This search looks for a crystal with a transverse speed of sound of 4.1 km/s, within 0.1 km/s, among 14 crystals of space group P1. Each candidate in turn gets a PET-OMat-S calculation in UPET.

The table below collects the volume per atom of the candidates from earlier calculations.

| candidate | volume per atom (Å³) |
|---|---|
| HfZn4Si2GeN8 | 11.6 |
| Zn4Te2SeS | 25.6 |
| Al3In2BN6 | 11.1 |
| Si8GeSn3 | 24.0 |
| Zr3WO8 | 12.0 |
| YZn2InSi2N6 | 12.4 |
| Al2Ga2Se3S3 | 24.5 |
| Li4Al2Ga2Te5Se3 | 27.9 |
| Mg3ZnSi2Ge2N8 | 11.4 |
| HfSi4GeN8 | 10.9 |
| K2Li8NbVO10 | 11.1 |
| MgZnCd2Te3S | 31.2 |
| MgZn3Si2Ge2N8 | 11.2 |
| ZrHf2Si3N8 | 11.9 |

Among crystals of space group P1, a larger volume per atom mostly goes with a lower transverse speed of sound, according to earlier results. The search uses this to choose among the candidates. We start with Si8GeSn3, which gives 3.4 km/s. Since the value is too low, the next choice is YZn2InSi2N6, with a smaller volume per atom of 12.4 Å³. The calculation returns 3.8 km/s. Too low, so we turn to HfSi4GeN8, whose volume per atom of 10.9 Å³ is smaller. It gives 4.1 km/s. That identifies the crystal in question, which ends the search after three runs.